**Selecting crystals of space group I-42m by density**

Calculations with PBEsol in GPAW, done one candidate at a time, are used to find which of 12 crystals of space group I-42m has a density of 5.44 g/cm³ within 0.10 g/cm³. Each candidate's mean atomic mass, known beforehand, is given in the following table.

```
candidate   mean atomic mass (u)
Cu2GeO4                     37.7
ZrHf3Se8                   104.9
Cu2HgPbS4                   82.9
Hf3TiO8                     59.3
NbCu3Se4                    74.9
VCu3Se4                     69.7
KAg2PS4                     51.8
ZnCu2GeSe4                  72.6
Na2SrGeS4                   41.8
Zr2HfSiO8                   43.1
TaCu3Se4                    85.9
Zr3HfS8                     59.1
```

Among crystals of space group I-42m, a higher mean atomic mass has mostly gone with a higher density in earlier results, and the search uses this to choose. The search opens with ZrHf3Se8, whose density comes out as 7.53 g/cm³. Since the result exceeds the target, Cu2HgPbS4 follows, its mean atomic mass being lower at 82.9 u. The result is 6.33 g/cm³. From a linear estimate the target lies near a mean atomic mass of 66.6 u. Among the candidates left, VCu3Se4 at 69.7 u is closest. It returns 5.69 g/cm³. On a straight line through the previous two results, the target falls at a mean atomic mass of about 64.5 u. Next is Hf3TiO8 (59.3 u), giving 9.13 g/cm³. The result for Hf3TiO8 moved away from the target, against the rule of thumb, so the mean atomic mass is not all that counts. With the result too high, Cu2GeO4 is chosen for its lower mean atomic mass of 37.7 u. It returns 5.38 g/cm³. This crystal matches the target of 5.44 g/cm³ and is the one that was looked for. The search ends after five runs.